The search covers 16 crystals of four elements for a formation energy of -0.6238 eV/atom ± 0.1000 eV/atom. Each candidate is calculated separately with PBEsol in the unnamed plane-wave code.

For each candidate, the volume per atom is available from earlier calculations. The values are as follows.

```json
[
  {"candidate": "TiNbV2O8", "structure": "Cmmm", "volume per atom (Å³)": 10.39},
  {"candidate": "LuScNi4O8", "structure": "C2/m", "volume per atom (Å³)": 10.73},
  {"candidate": "ZrTiTaSi6", "structure": "P2", "volume per atom (Å³)": 14.77},
  {"candidate": "TiAlCuIr", "structure": "F-43m", "volume per atom (Å³)": 13.76},
  {"candidate": "Ba2ScTaO6", "structure": "Fm-3m", "volume per atom (Å³)": 13.74},
  {"candidate": "Zr2Ta3NbN6", "structure": "P-6m2", "volume per atom (Å³)": 10.82},
  {"candidate": "AlGa4Sb4N", "structure": "R3m", "volume per atom (Å³)": 24.76},
  {"candidate": "Sr2PtTeO6", "structure": "I4/m", "volume per atom (Å³)": 13.35},
  {"candidate": "CdHgSn2S4", "structure": "P3m1", "volume per atom (Å³)": 25.64},
  {"candidate": "HfNbMo2N4", "structure": "P3m1", "volume per atom (Å³)": 10.36},
  {"candidate": "Sr2Mn2ZnAs3", "structure": "I4mm", "volume per atom (Å³)": 21.45},
  {"candidate": "Cu2ZnSnSe4", "structure": "I-4", "volume per atom (Å³)": 22.65},
  {"candidate": "AlGa2In3As6", "structure": "P31m", "volume per atom (Å³)": 25.40},
  {"candidate": "TiNb2MoS8", "structure": "Cm", "volume per atom (Å³)": 20.97},
  {"candidate": "Ba10Al10InSn", "structure": "Pmm2", "volume per atom (Å³)": 31.19},
  {"candidate": "LaNi2SiPb", "structure": "I4mm", "volume per atom (Å³)": 18.65}
]
```

Earlier results for crystals of four elements mostly pair a larger volume per atom with a higher formation energy. The next candidate is chosen on that basis.

The first candidate is Ba10Al10InSn, with a formation energy of -0.3456 eV/atom.

To bring the value down, CdHgSn2S4 (volume per atom 25.64 Å³, so smaller) is tried: -0.2735 eV/atom.

The result for CdHgSn2S4 moved away from the target, against the rule of thumb. Volume per atom is not the only factor. To bring the value down, Cu2ZnSnSe4 (volume per atom 22.65 Å³, so smaller) is tried: -0.3657 eV/atom.

Estimating linearly, the target corresponds to a volume per atom of about 14.28 Å³. ZrTiTaSi6, at 14.77 Å³, is run next and gives -0.6234 eV/atom.

The result lies within the tolerance, so the search stops at this crystal.